This section looks among 12 films that contain indium for one whose surface energy lies within 0.040 J/m² of 0.472 J/m². Each candidate was calculated in turn with PBE in VASP 6.6.1.

For each candidate, the mean nearest-neighbour distance was already available from earlier calculations. These values are as follows.

| candidate | crystal structure | film | mean nearest-neighbour distance (Å) |
|---|---|---|---|
| YInN2(100) | P4/nmm | 5.2 Å | 2.273 |
| GaIn2Sb3(100) | I-4m2 | 4.6 Å | 2.751 |
| InCuTe2(010) | C2/m | 8.3 Å | 2.729 |
| InN(110) | zinc blende | 7.1 Å | 2.129 |
| In2CO(11-20) | P3m1 | 3.7 Å | 2.108 |
| In5AsP4(11-20) | R3m | 8.5 Å | 2.565 |
| InP(11-20) | wurtzite | 8.4 Å | 2.541 |
| AlIn2As3(010) | Cc | 6.4 Å | 2.533 |
| GaInSbAs(010) | Pmm2 | 15.4 Å | 2.642 |
| AlInCdO4(11-20) | R3m | 6.7 Å | 1.979 |
| Al2In3As2P3(11-20) | R3m | 8.3 Å | 2.477 |
| Al3In2SbAs4(11-20) | R3m | 8.5 Å | 2.525 |

Earlier results for films that contain indium show that those with a larger mean nearest-neighbour distance mostly have a lower surface energy, and I used this to guide the choice.

I began with Al2In3As2P3(11-20), which gave 0.554 J/m². As the result was above the target, the next candidate needed a larger mean nearest-neighbour distance. Al3In2SbAs4(11-20), with 2.525 Å, gave 0.487 J/m². With this result inside the tolerance, this crystal is the one sought, found after two runs.